## Finding the pressure at which SbAs3 (Pm) has a desired lattice parameter a

Calculations with PBEsol in VASP 6.6.1 were used to locate the pressure at which the lattice parameter a of SbAs3 (Pm) came to 4.143 Å, within 0.005 Å. Only the settings 0, 0.5, 1 and 2 GPa were available for the calculations.

At 0 GPa, the initial run resulted in 4.152 Å.

It is known that pressure usually shortens the lattice parameters. As the current value was too high, 0.5 GPa was tried next and yielded 4.129 Å.

Between 0 GPa and 0.5 GPa, two adjacent settings, the result crossed the target of 4.143 Å without either value falling within the tolerance. The nearest result, 4.152 Å, was obtained with 0 GPa. By linear interpolation, the target corresponded to about 0.20 GPa.